### Search over pressure for a wanted minimum direct gap of BaCaHf2O6 (P4/mmm)

The question was at which pressure the minimum direct gap of BaCaHf2O6 (P4/mmm) reaches 4.33 eV, within 0.01 eV. It was answered by calculations with r2SCAN in the unnamed plane-wave code. The answer has to be looked for among 0, 3, 6 and 9 GPa, since runs are possible at these settings only.

At 0 GPa, the first run gave 4.30 eV. Since the first run already used an extreme setting and its value came out too low, the search could only continue in one direction. The next run was made at 6 GPa, which gave 4.37 eV. The last two runs, joined by a straight line, reach the target at about 2.6 GPa. The run at 3 GPa, the nearest available setting, gave 4.33 eV. The tolerance is met by this value, so the search was concluded.